### Tuning the lattice parameter c of CaMg2HgO4 (R3m) by pressure

Which pressure gives CaMg2HgO4 (R3m) a lattice parameter c of 31.1039 Å, within 0.0500 Å? Runs with PET-OMat-S+D3(BJ) in UPET settle it. Runs can be done only at 0, 5, 10, 15 and 20 GPa.

A first calculation at 5 GPa yields 31.5801 Å. The value so far is too high. Since pressure usually shortens the lattice parameters, the next setting is 15 GPa, which gives 31.1022 Å. That meets the target 31.1039 Å within the tolerance. Search complete after two runs.